### Choice of uniaxial strain along z to reach a specified pressure for MgS (rock salt)

This section determines, by r2SCAN calculations in the unnamed plane-wave code, the uniaxial strain along z that brings the pressure of MgS (rock salt) to -2.13 GPa with a tolerance of 0.08 GPa. The available runs are restricted to +0.5, +1, +1.5, +2, +2.5 and +3 %.

Starting at +0.5 % yields -0.39 GPa.
The value so far is too high. Since stretching a crystal lowers the pressure in it, the next setting lies on the side this indicates, and +2 % gives -1.46 GPa.
On a linear estimate from the two most recent runs, the target lies near +2.94 %. A run at +3 %, the nearest available setting, gives -2.09 GPa.
This falls within tolerance, so the search is complete after three runs.